For Ni3Ru5 (Pmm2), we look for the biaxial strain in the (001) plane that brings the mean nearest-neighbour distance to 2.494 Å, within 0.003 Å. Each run uses PBEsol in VASP. Here the calculations cover -3.6, -2.4, -1.2 and 0 % and no other settings.

We begin with 0 %, which gives 2.555 Å.

Right now we are too high. Here the physics helps: stretching a crystal usually moves its atoms apart. That points us to -2.4 %, which gives 2.514 Å.

We take a linear estimate through the last two runs: about -3.6 %. The nearest available setting, -3.6 %, gives 2.494 Å.

So -3.6 % is our answer, with 2.494 Å. It takes three runs to get there.